# Screening of crystals of space group R3m for a target volume per atom

A search is made among 11 crystals of space group R3m for a volume per atom of 22.5 Å³, within 0.6 Å³. One candidate at a time is calculated, with PET-OMAD-S in UPET. The candidates, with their known mean atomic mass:

```
candidate  mean atomic mass (u)
GaTlAsP                   95.00
MgZn2CdS4                 49.46
Sc2GaInN4                 41.31
B5As2PN2                  26.29
Si5Ge4C                   44.30
HgCdSe2                  117.74
Mg4TeSe3                  57.72
Zn5Te2Se3                 81.90
InCuTeS                   84.51
Zr2Hf2N3                  83.06
AlCu2Ag                   65.49
```

Among crystals of space group R3m, a higher mean atomic mass has mostly gone with a larger volume per atom in earlier results. The choice is guided by this. A first calculation, for Mg4TeSe3, gives 27.8 Å³. Above target, so the next candidate has a lower mean atomic mass: Sc2GaInN4 at 41.31 u, giving 13.8 Å³. Linear estimate: a mean atomic mass of about 51.51 u. Nearest remaining candidate: MgZn2CdS4, at 49.46 u. Result: 21.4 Å³. No crystal was found after three runs. A mean atomic mass between 49.46 u and 57.72 u is indicated by the results and by the rule that guided the search. No untried candidate lies in this interval. The nearest value obtained was 21.4 Å³, for MgZn2CdS4.